## Which share of In replaced by Al gives InAs (zinc blende) the wanted lattice parameter a

At which share of In replaced by Al does the lattice parameter a of InAs (zinc blende) come to 6.07 Å, within 0.02 Å? This was answered with SevenNet-l3i5 calculations in SevenNet 0.13.0. Runs were possible only at 0, 25, 50, 75 and 100 %.

At 50 %, the first run gave 5.97 Å.

Since the result was too low and the direction was not yet known, a run at 0 % was added. It returned 6.19 Å.

A straight line through the last two runs reached the target at about 27 %. The nearest available setting, 25 %, gave 6.08 Å.

The result fell inside the tolerance, so no further runs were made. The search took three runs.

All runs described above are listed below in the order in which they were made.

```
share replaced (%)  a (Å)
50                   5.97
0                    6.19
25                   6.08
```